The aim was a lattice parameter a of 5.285 Å for LaYAl2O6 (Imm2), within 0.005 Å, by adjusting the pressure. All runs were SevenNet-0 calculations in SevenNet 0.13.0. Bear in mind that the only settings available for runs are 0, 3, 6, 9 and 12 GPa.

A first calculation at 0 GPa came out at 5.340 Å.

So far the value had come out too high. As pressure usually shortens the lattice parameters, the sensible next step was 6 GPa, and that run gave 5.282 Å.

That falls within the tolerance, so no further runs were needed.

Interpolating between the runs, exactly 5.285 Å would be reached at about 5.69 GPa.